The question here is at which strain along [100] under uniaxial stress the minimum direct gap of Mg5ZnO6 (C2/m) reaches 4.237 eV, within 0.010 eV. We answer it with LDA calculations in SIESTA 5.4.2. The choice is limited to -3.6, -2.4, -1.2 and 0 %. Runs at other settings are not possible.

The search begins at 0 %, with a result of 4.069 eV. Because the first run already sat at the end of the range and came out too low, every remaining setting lies on one side of it. We therefore continued with −1.2 % and obtained 4.155 eV. A straight line through the last two runs reaches the target at about −2.3 %. The nearest available setting is −2.4 %, which gives 4.243 eV. This meets the target of 4.237 eV within the tolerance, so no further runs are needed.